**Pressure of Si (Ia-3) as a function of isotropic strain**

The question here is at which isotropic strain the pressure of Si (Ia-3) comes within 0.1 GPa of −6.4 GPa. I answered it with PBEsol calculations in the unnamed code. The answer has to come from runs at -3.8, +1.47, +2.63 and +2.83 %, as I cannot run at any other setting.

The first run, at +2.63 %, gives −6.0 GPa.

The current value is too high. From physics, compressing the lattice raises the pressure. The next setting is therefore +2.83 %, and there the value is −6.3 GPa. I accepted this value, since it lies within the tolerance, and made no further runs.